Searching crystals that contain phosphorus for a crystal with the minimum direct gap I need

The search covers 9 crystals that contain phosphorus, looking for a minimum direct gap of 0.25 eV within 0.06 eV, and each candidate is calculated individually with PBE+D3 in CP2K. From earlier calculations, the volume per atom of each candidate is already known:

| candidate | structure | volume per atom (Å³) |
|---|---|---|
| LiP2HO6 | R32 | 6.888 |
| Al2In3As4P | R3m | 26.032 |
| AlGaInP3 | P3m1 | 22.348 |
| GaIn2AsP2 | Imm2 | 25.178 |
| Al2In4As3P3 | Pmm2 | 25.486 |
| BiPF10 | P-1 | 15.103 |
| Al3SbP2 | I-4m2 | 23.348 |
| Li5PH2 | P4/mmm | 13.110 |
| GaBPN | P3m1 | 11.872 |

The choice of candidates is guided by earlier results for crystals that contain phosphorus, in which a larger volume per atom has mostly gone together with a smaller minimum direct gap. Starting with Al3SbP2, the calculation gives 1.20 eV. As the result lies above the target, the search continues with Al2In3As4P, where the volume per atom is larger at 26.032 Å³, and obtains 0.31 eV. Since this meets the target value 0.25 eV, the search is finished.